Among 16 films that contain arsenic, which one comes to an ionisation energy of 4.85 eV, within 0.03 eV? To find out, WC calculations are run in GPAW, one crystal at a time. Before these calculations, the structures had been relaxed with PBE.

The band gap of each candidate is known from earlier calculations:

| candidate | crystal structure | film | band gap (eV) |
|---|---|---|---|
| Al6As5P(10-10) | P31m | 12.0 Å | 1.6 |
| Ga2AsN(11-20) | P3m1 | 7.3 Å | 0.6 |
| AlGa2Sb2As(100) | Imm2 | 4.3 Å | 0.9 |
| In2AsP(11-20) | P3m1 | 8.6 Å | 1.2 |
| InAs(110) | zinc blende | 4.4 Å | 1.5 |
| Ga3InAs4(010) | Cm | 10.4 Å | 0.9 |
| Ga3SbAsP(11-20) | P3m1 | 8.2 Å | 0.9 |
| GaInBiAs(11-20) | R3m | 4.5 Å | 1.0 |
| Ga2AsP(11-20) | R3m | 4.0 Å | 1.8 |
| Al3AsP2(010) | Imm2 | 11.8 Å | 1.0 |
| InBBiAs(11-20) | R3m | 8.3 Å | 0.5 |
| Al2InSb2As(11-20) | P3m1 | 8.7 Å | 0.9 |
| GaInSbAs(11-20) | R3m | 4.4 Å | 1.3 |
| GaAs(110) | zinc blende | 16.3 Å | 0.7 |
| Ga2SbAs(11-20) | R3m | 8.5 Å | 0.8 |
| Ga5AsP4(010) | Cm | 7.9 Å | 1.2 |

Among films that contain arsenic, a larger band gap has mostly gone with a higher ionisation energy in earlier results. The search uses this to pick candidates. We start with Al2InSb2As(11-20). Its ionisation energy comes out as 4.91 eV. Too high, so a smaller band gap is wanted next. GaAs(110), with 0.7 eV, gives 4.84 eV. That matches the target 4.85 eV within the tolerance, and the search ends after two runs.